**Screening crystals that contain silicon by band gap**

We set out to find which of 11 crystals that contain silicon has a band gap of 5.23 eV, within 0.20 eV, calculating the band gap with HSE06 in VASP for one candidate at a time. Structural relaxation had already been carried out with r2SCAN before these values were calculated. Below, each candidate appears with its mean atomic mass, which was available from the outset.

```
candidate       structure  mean atomic mass (u)
Mg2TiSiO6              R3                  22.1
Si5Sn                P3m1                  43.2
HfSiC2               P3m1                  57.6
HfSiO4              P-3m1                  45.1
Sc3Si2N3O4          I-4m2                  24.8
Cd2Cu4Si2TeSe7         Cm                  76.0
SiGe7               P-43m                  67.1
HfSiC2             Pmc2_1                  57.6
Si5Sn3Pb6             R3m                 124.3
Ag4SiGeS6              P1                  60.4
LiGaSiO4             C2/m                  24.1
```

Among crystals that contain silicon, a higher mean atomic mass has generally gone together with a smaller band gap in earlier results, so the search was steered accordingly. For Cd2Cu4Si2TeSe7, the first candidate, the band gap turned out to be 0.00 eV. This is too low, so we turned next to a crystal with a lower mean atomic mass, namely Mg2TiSiO6, whose mean atomic mass is 22.1 u. It gave 5.20 eV. The calculation for Mg2TiSiO6 gave 5.20 eV, which satisfies the target of 5.23 eV. In total the search took two runs.